Zn4TeSe2S (Cm): band gap controlled by strain along [010] under uniaxial stress

For Zn4TeSe2S (Cm), the strain along [010] under uniaxial stress is sought at which the band gap comes to 1.469 eV (within 0.010 eV). The runs use r2SCAN in GPAW. Runs are possible only at the following settings: -2.4, -1.2, 0, +1.2 and +2.4 %.

Starting at 0 %, the result is 1.414 eV. Since the value is too low and the direction is not yet known, the next run is at -2.4 %. It gives 1.274 eV. A linear estimate from the last two runs gives about +0.9 %. The next run uses the nearest setting, +1.2 %, and gives 1.466 eV. That is within the tolerance. The search stops here, after three runs.